Question: at which pressure does the density of ZnCd2S3 (Imm2) reach 5.1 g/cm³, within 0.1 g/cm³? We answer this with r2SCAN+D4 calculations in the unnamed plane-wave code. The list of possible settings is fixed: 0, 1.5, 3 and 6 GPa. Runs at other settings are not possible.

Starting point: 0 GPa. This gives 4.6 g/cm³.

So far the result is too low. From physics, pressure raises the density. The next setting is chosen on the side this points to. 1.5 GPa gives 4.7 g/cm³.

A straight line through the last two runs reaches the target at about 7.5 GPa. The nearest available setting is 6 GPa, which gives 5.0 g/cm³.

This matches 5.1 g/cm³ within the tolerance. No further runs are needed.

The runs above are summed up in the next table. Rows follow the order of the runs.

```
pressure (GPa)	density (g/cm³)
0	4.6
1.5	4.7
6	5.0
```